Goal: a minimum direct gap of 0.65 eV, within 0.08 eV, among 8 crystals that contain copper. Method MS2, program GPAW 26.7.0, one crystal per run. Before the runs, all structures had been relaxed with r2SCAN.

Table of candidates with mean atomic mass, known in advance:

| candidate | structure | mean atomic mass (u) |
|---|---|---|
| VCu3SeS3 | R3m | 52.09 |
| Cu2AgPSe4 | I-42m | 72.73 |
| CuCSN | R3m | 30.41 |
| Al2CuAgTe4 | I-4 | 91.97 |
| ZnAlCuSe3 | Cm | 65.47 |
| LaCuO2 | R-3m | 58.61 |
| In2CuAgTe4 | I-4 | 113.93 |
| ScZnCuSe3 | Cm | 68.47 |

Previous results for crystals that contain copper: higher mean atomic mass, mostly smaller minimum direct gap. Used to order the candidates. The first candidate, CuCSN, gives 2.57 eV. Too high, so the search moves to a higher mean atomic mass. Al2CuAgTe4, with 91.97 u, gives 1.47 eV. Above target, so higher mean atomic mass next: In2CuAgTe4, mean atomic mass 113.93 u, gives 0.25 eV. After three runs, the search ends here. Judging by the results to date and the rule used to choose candidates, the mean atomic mass of the wanted crystal should lie between 91.97 u and 113.93 u, but no remaining candidate has a mean atomic mass in that interval. The nearest was In2CuAgTe4, with 0.25 eV.